# Search among crystals of space group Pmm2 for a set formation energy

Task: find which of 11 crystals of space group Pmm2 has a formation energy of −1.8138 eV/atom, within 0.0900 eV/atom. The formation energy is calculated for one candidate at a time, with r2SCAN in the unnamed code. The mean atomic mass of each candidate is already known:

```
candidate       mean atomic mass (u)
MnCd3S4                        65.05
In4Ni6AuPd                     92.90
Al2GaInSb4                     90.69
Ag5PdSn2                      110.40
CdAg5Pb2                      133.27
MnFe2Ni6Pd3                    69.84
Ba2ZrTiO6                      50.97
AlCuRu2                        73.17
HfSi3Ge2Sn2O16                 37.56
ZrHfTi2N4                      52.68
NiPdSi2                        55.32
```

In earlier results for crystals of space group Pmm2, mean atomic mass and formation energy mostly rise together. A higher mean atomic mass points to a higher formation energy. The next candidate is picked on that basis. First candidate: CdAg5Pb2. Its formation energy is 0.0539 eV/atom. The result is above target. We move to a lower mean atomic mass and pick Al2GaInSb4 (90.69 u). Result: −0.2444 eV/atom. Above target. Next candidate: ZrHfTi2N4, whose mean atomic mass is lower at 52.68 u. Result: −1.8024 eV/atom. The target was −1.8138 eV/atom. This crystal meets it, so the search stops.